The volume per atom of Mn2CoNi (Pmmm) depends on the biaxial strain in the (001) plane. Which biaxial strain in the (001) plane gives 10.98 Å³, within 0.03 Å³? PBEsol calculations in GPAW are used to find out. Runs are available only at -2, -1, 0, +1 and +2 %.

The first run is at 0 %. It gives 10.64 Å³. The value is too low, and stretching a crystal usually gives it more volume. So +1 % comes next. It gives 10.80 Å³. The last two runs, joined by a straight line, point to about +2.1 %. The closest available setting is +2 %, which gives 10.96 Å³. This meets the target of 10.98 Å³. No further runs.